**Tuning the mean nearest-neighbour distance of Ga2InAsP2 (P3m1) by pressure**

We search for the pressure that brings the mean nearest-neighbour distance of Ga2InAsP2 (P3m1) to 2.3675 Å within 0.0030 Å, using PET-MAD-S 1.6 in UPET. Runs are available at 0, 2, 4 and 6 GPa and at no other setting.

Our first run uses 0 GPa and returns 2.4266 Å. With the value too high, the study turns to the side that the physics favours, because pressure usually brings the atoms closer together. It runs 2 GPa and obtains 2.4045 Å. A straight line through the last two runs reaches the target at about 5.3 GPa. The nearest available setting, 6 GPa, gives 2.3675 Å. The value is close enough to the target, so the search concludes after three runs.